This study addressed the pressure required for a lattice parameter a of 4.51 Å in In3Pd8Sn (P-6m2), within 0.01 Å. The lattice parameter a was calculated with CHGNet 0.3.0 using the chgnet package. Only the settings 0, 4, 8 and 12 GPa were available for the calculations.

At 0 GPa, the initial run resulted in 4.60 Å. Because pressure usually shortens the lattice parameters and the last result was too high, the search proceeded to 4 GPa. This run gave 4.56 Å. A straight line through the last two runs reached the target at about 9.0 GPa. The nearest available setting, 8 GPa, gave 4.53 Å. Drawing a straight line through the last two points gave an estimate of about 10.7 GPa. The nearest available setting was 12 GPa, which gave 4.51 Å. With this value within the tolerance, the search ended.

Each run reported above appears in the table below, listed in the order in which it was made.

```json
[
  {"pressure (GPa)": 0, "a (Å)": 4.60},
  {"pressure (GPa)": 4, "a (Å)": 4.56},
  {"pressure (GPa)": 8, "a (Å)": 4.53},
  {"pressure (GPa)": 12, "a (Å)": 4.51}
]
```